Choice of the biaxial strain in the (10-10) plane for a wanted mean nearest-neighbour distance in Ta2NbN3 (R32)

The biaxial strain in the (10-10) plane is sought at which the mean nearest-neighbour distance of Ta2NbN3 (R32) reaches 2.1704 Å, within 0.0020 Å. This is answered by calculations with LDA in the unnamed plane-wave code. Available settings: -1.6, -0.8, 0, +0.8 and +1.6 %. No other settings can be run.

The search is started at 0 %. The result is 2.1969 Å. The present value is too high. The side to search is set by a known relation: stretching a crystal usually moves its atoms apart. Accordingly -0.8 % is used. It yields 2.1849 Å. A straight line through the last two results points to about -1.77 %. The closest available setting, -1.6 %, gives 2.1713 Å. The target of 2.1704 Å is therefore reached within the tolerance. The search stops here.

A summary of every run is given in the following table, in the order of calculation.

| strain (%) | mean nearest-neighbour distance (Å) |
|---|---|
| 0 | 2.1969 |
| -0.8 | 2.1849 |
| -1.6 | 2.1713 |